# Searching crystals of space group P4/mmm for a given effective electron mass

There are 12 crystals of space group P4/mmm to choose from. We look for one with an effective electron mass of 0.744 mₑ, within 0.020 mₑ, calculating one candidate at a time with PBE+D3(BJ) in GPAW 26.7.0.

The band gap of each candidate has been calculated before. The table that follows reports these results.

| candidate | band gap (eV) |
|---|---|
| K2SrH2Br2 | 2.960 |
| K2CdH2Br2 | 0.400 |
| Rb3HI2 | 3.226 |
| K2CaH2Cl2 | 3.501 |
| Na3HI2 | 3.735 |
| K2ZnH2Br2 | 0.807 |
| Rb2CaH2Cl2 | 3.689 |
| Na2CaH2Cl2 | 2.651 |
| BaSrO2 | 2.227 |
| Li5GaTeN2 | 0.410 |
| K2CaH2Br2 | 3.530 |
| Cs2CaH2Cl2 | 3.744 |

Earlier results for crystals of space group P4/mmm show that those with a larger band gap mostly have a larger effective electron mass. This trend guides the choice of the next candidate. We begin with K2CaH2Cl2, which gives 0.832 mₑ. Since the value is too high, the next candidate should have a smaller band gap. For K2SrH2Br2 (2.960 eV), the result is 0.746 mₑ. This meets the target of 0.744 mₑ within the tolerance. The crystal sought has been found after two runs.